This section searches 13 crystals of space group R-3m for one whose density is 6.5 g/cm³, within 0.3 g/cm³. Each candidate is calculated in turn with PET-OMat-S in UPET.

For every candidate, the mean atomic mass is known in advance. The values are as follows.

| candidate | mean atomic mass (u) |
|---|---|
| InBiTe2 | 144.8 |
| MnRu3 | 89.5 |
| TaNbCo4 | 84.9 |
| YPt3B | 137.0 |
| Cu3Pt | 96.4 |
| InAlN2 | 42.5 |
| Ge8Te4SeS3 | 79.2 |
| ZrTiC2 | 40.8 |
| KAsS2 | 44.5 |
| HfTa4C5 | 96.2 |
| ZrTaNb2N4 | 64.3 |
| Hf4C3N | 95.5 |
| Al4CoNi2Ru | 48.2 |

Among crystals of space group R-3m, a higher mean atomic mass has mostly gone with a higher density in earlier results, and the search uses this as a guide.

YPt3B is calculated first. Its density is 13.9 g/cm³. This is too high, so a crystal with a lower mean atomic mass is next: ZrTaNb2N4, whose mean atomic mass is 64.3 u. It gives 9.5 g/cm³. With the value too high, a candidate with a lower mean atomic mass follows. ZrTiC2, whose mean atomic mass is 40.8 u, gives 5.8 g/cm³. According to a straight line through the last two results, a mean atomic mass of about 45.2 u should meet the target. The closest of the remaining crystals is KAsS2, with 44.5 u, which gives 3.1 g/cm³. For KAsS2, the value moved away from the target. The mean atomic mass is evidently not the only factor, and the search continues. With the value too low, a candidate with a higher mean atomic mass follows. Al4CoNi2Ru, whose mean atomic mass is 48.2 u, gives 6.5 g/cm³. This matches the target of 6.5 g/cm³, so the search stops with this crystal.